# A hunt through crystals of space group P4/mmm that contain oxygen for a given volume per atom

Which of 12 crystals of space group P4/mmm that contain oxygen has a volume per atom of 14.8 Å³, within 0.1 Å³? We calculate the volume per atom for one candidate at a time, with MACE-MPA-0+D3(BJ) in MACE.

The mean atomic mass of every candidate is already known. The table lists it.

```
candidate   mean atomic mass (u)
TiPbSO2                    63.83
ZrHfPb2O6                  78.01
Ba2ZrSnO6                  58.06
ScTa2AgO7                  56.97
NaLaTi2O6                  35.36
Sr3HfTi2O9                 45.41
Sr2HfSnO6                  56.84
Mg2TaAlO6                  35.25
BaTi2SnO6                  44.78
ScNbPb2O6                  64.83
HfAl2PbO6                  53.56
Ti2SnPbO6                  51.76
```

Earlier results give a useful hint, at least for crystals of space group P4/mmm that contain oxygen. The mean atomic masses and volumes per atom mostly move together. So a candidate with a higher mean atomic mass likely has a larger volume per atom.

The search begins with BaTi2SnO6. The calculation gives 12.5 Å³. To bring the value up, we need a higher mean atomic mass. TiPbSO2 has 63.83 u and gives 15.2 Å³. A straight line through the last two results puts the target at a mean atomic mass of about 61.01 u. Of the crystals left, Ba2ZrSnO6 comes closest, at 58.06 u. It gives 14.8 Å³. That is close enough to 14.8 Å³. The search among the crystals ends here.